**Selecting from crystals that contain manganese by shear modulus**

The search covers 14 crystals that contain manganese. Sought: a shear modulus of 14 GPa within 2 GPa, calculated with MACE-MPA-0+D3(BJ) in MACE, one candidate per run. Known volume per atom per candidate, taken from previous calculations:

| candidate | structure | volume per atom (Å³) |
|---|---|---|
| CsRbMnHgF6 | P4_2/mmc | 17.83 |
| MnBi2Te2Se2 | R3m | 28.15 |
| CsRbMnF6 | F-43m | 19.00 |
| Rb2MnF6 | Fm-3m | 17.81 |
| MnCdSe2 | Cm | 26.93 |
| MnPbI2Cl2 | P2/m | 32.33 |
| MnGa2O4 | spinel | 11.11 |
| SrMnSeO6 | P312 | 12.83 |
| MnZnPCl | R3m | 21.98 |
| La2MnCdO6 | R-3 | 13.05 |
| TiMnIrGe | F-43m | 13.44 |
| MnBi2Te2Se2 | R-3m | 27.89 |
| MnCdSe2 | R3m | 26.93 |
| BaMgMnO3 | Imm2 | 14.06 |

Guide for the search: in crystals that contain manganese, earlier results pair a larger volume per atom mostly with a lower shear modulus. First run on MnGa2O4: 56 GPa. A larger volume per atom should lower the result. Candidate MnZnPCl (21.98 Å³) gives 16 GPa. That matches the target within tolerance. The search ends with this crystal.